The electron affinity of ZrHfS4 (single layer) as a function of biaxial strain in its plane

The aim was to find the biaxial strain in its plane at which the electron affinity of ZrHfS4 (single layer) came to 5.31 eV, within 0.01 eV. The runs used PBEsol in ABINIT. Only a fixed set of settings was available for the simulations: 0, +0.75, +1.5 and +3 %.

A first calculation at +0.75 % yielded 5.28 eV.

That was too low, and a single run could not show which way to go, so a second run followed at 0 %. It gave 5.31 eV. That was close enough to 5.31 eV, and the search ended after two runs.